### Searching crystals of three elements for a given effective hole mass

Calculations with PBE in FLEUR, done one candidate at a time, were used to find which of 16 crystals of three elements has an effective hole mass of 2.493 mₑ, within 0.090 mₑ. The input structures are PBEsol-relaxed.

Earlier calculations give the following band gaps for the candidates:

```
candidate	band gap (eV)
Sc2GaN3 (I4/mmm)	0.42
B2PN (P-4m2)	0.41
ScAgS2 (R3m)	1.10
MgZnTe2 (P-4m2)	1.63
Ba4Se3O (Pm-3m)	1.36
NbAlO4 (I-4m2)	1.80
LiCdP (half-Heusler)	0.74
Ba3SrTe4 (Pm-3m)	1.57
MgZnO2 (P-6m2)	1.31
SrSb2O6 (P-31m)	3.03
AlBiO3 (R3m)	2.57
Al3Sb2P (I-4m2)	0.85
ZnCdSe2 (P-4m2)	0.86
SiSnC2 (R3m)	0.98
CuSbS2 (P3m1)	0.33
MgZnSe2 (R3m)	1.69
```

The choice is guided by earlier results for crystals of three elements, where a larger band gap mostly came with a larger effective hole mass.

The calculated effective hole mass of SrSb2O6, the first candidate, is 3.833 mₑ. Since the value is too high, a smaller band gap is needed. NbAlO4, with 1.80 eV, gives 2.554 mₑ. NbAlO4 is on target at 2.554 mₑ. That took two runs.